# Finding the biaxial strain in its plane that gives GeBiSbTe4 (single layer) a target mean nearest-neighbour distance

We want to find the biaxial strain in its plane that brings the mean nearest-neighbour distance of GeBiSbTe4 (single layer) to 2.966 Å, give or take 0.002 Å, using PET-MAD-S 1.6 in UPET. Runs can be done at 0, +1.2, +2.4 and +3.6 %, but not at any setting in between or beyond.

At +1.2 %, the first result is 2.954 Å. So far the value is too low. Since stretching a crystal usually moves its atoms apart, the next setting to try is +3.6 %, which gives 2.971 Å. From a straight line through the two latest results, the target should be reached at about +2.9 %. Running at +2.4 %, the nearest option, gives 2.963 Å. None of the available settings works. The target of 2.966 Å falls between the results for the neighbours +2.4 % and +3.6 %, and both miss by more than the tolerance. Of the two, +2.4 % comes closest with 2.963 Å. A straight line between the results suggests about +2.9 %.